## Cs6Cl4O (R-3c): setting the volume per atom by strain along [0001] under uniaxial stress

Using the unnamed code with PBEsol, runs for Cs6Cl4O (R-3c) at different values of strain along [0001] under uniaxial stress are made until the volume per atom comes within 0.030 Å³ of 37.168 Å³. Only -1, 0, +1 and +2 % are available as settings for the runs.

A first run is made at 0 % and gives 37.346 Å³. Because stretching a crystal usually gives it more volume, a value that is too high means stepping toward −1 %. Result: 37.174 Å³. That is within tolerance, so the search stops here.